### Matching a set volume per atom within crystals that contain tin

For 9 crystals that contain tin, the question is which one has a volume per atom of 21.1 Å³, give or take 0.3 Å³. The volume per atom of each candidate is calculated in turn with PBE+D3(BJ) in VASP. Below, each candidate is shown with its mean atomic mass, which is available in advance.

```
candidate   structure  mean atomic mass (u)
ZnSnPbS4          R3m                    74
VSn2Se5S           Cm                    79
Zr2Sn2Se7S         Cm                    84
VSnSe2S2         P2/m                    65
SrSnO3         P6_3mc                    51
Zn2GeSnN4          Pc                    47
ZrHfSnSe6        P3m1                    96
NbWSn2S8         P3m1                    64
TaSnTe4          P3m1                   135
```

For crystals that contain tin, earlier results suggest that the volume per atom is mostly larger where the mean atomic mass is higher. Candidates are chosen with this in mind.

1. The search begins with Zn2GeSnN4, which gives 12.6 Å³.
2. That is too low, so a crystal with a higher mean atomic mass comes next: ZrHfSnSe6, with 96 u. It gives 24.8 Å³.
3. A linear estimate from the last two results gives a mean atomic mass of about 81 u. With 79 u, VSn2Se5S is the closest of the remaining crystals, and it yields 23.6 Å³.
4. That is too high, so a crystal with a lower mean atomic mass comes next: VSnSe2S2, with 65 u. It gives 20.9 Å³.

That is within the tolerance: the crystal sought is VSnSe2S2, with 20.9 Å³, found after four runs.